At which thickness of a hydrogen-capped film with (0001) faces does the ionisation energy of Si (P6_3/mmc) reach 4.517 eV, within 0.010 eV? To answer this, calculations with WC in GPAW are run at several settings. The structures used here were not relaxed with the same method but had been relaxed beforehand with PBE. Runs can be made at 6.4, 9.5, 12.7 and 15.9 Å, but not at values in between or beyond these.

A first calculation at 6.4 Å returns 4.739 eV.

The first run already used a setting at one end of the available range, and its value came out too high. Only settings on one side of it are therefore left to try, so the search moves on to 12.7 Å, which gives 4.523 eV.

Since this is within the tolerance, no further runs are needed, and the search ends after two runs.